Pt (fcc): volume per atom controlled by biaxial strain in the (001) plane

Target: a volume per atom of 14.942 Å³ ± 0.007 Å³ for Pt (fcc). Setting varied: biaxial strain in the (001) plane. Method: MEAM, run in LAMMPS 22 Jul 2025. Runs are possible only at the following settings: -1.5, -1, -0.5 and 0 %.

A first run at 0 % yields 15.029 Å³.
-1 % is chosen next, because the value is too high and stretching a crystal usually gives it more volume. It gives 14.938 Å³.
This matches the target of 14.942 Å³ within the tolerance, so the search ends after two runs.